RPBE calculations in SIESTA are used to identify, among 8 films with (10-10) faces, a crystal whose electron affinity equals 3.49 eV within 0.10 eV. One candidate is calculated at a time. The crystal structures had been relaxed beforehand with PBEsol. For each candidate, the band gap obtained in earlier calculations is summarised in the table below.

```
candidate	crystal structure	film	band gap (eV)
Ga3As2P(10-10)	P6_3mc	6.8 Å	1.3
AlGa3In2As6(10-10)	P31m	12.3 Å	1.3
K2GeF6(10-10)	P-3m1	9.7 Å	6.2
MgS(10-10)	P6_3mc	6.9 Å	3.3
BN(10-10)	wurtzite	6.6 Å	4.6
SiC(10-10)	P6_3mc	10.7 Å, H-capped	2.6
Sr4Se3S(10-10)	R-3m	6.3 Å	1.4
Ge(10-10)	R-3	9.3 Å, H-capped	0.4
```

In previous results for films with (10-10) faces, the band gap and the electron affinity tend to move in opposite directions, so a larger band gap is taken to indicate a smaller electron affinity when candidates are selected. A value of 1.14 eV is obtained for BN(10-10), the first candidate. The result lies below the target, and the next candidate is therefore Ge(10-10), whose band gap is smaller at 0.4 eV. A value of 3.87 eV is obtained. The result lies above the target, and the next candidate is therefore Ga3As2P(10-10), whose band gap is larger at 1.3 eV. A value of 3.53 eV is obtained. With this value, the target of 3.49 eV is reached, and this crystal was taken as the answer after three runs.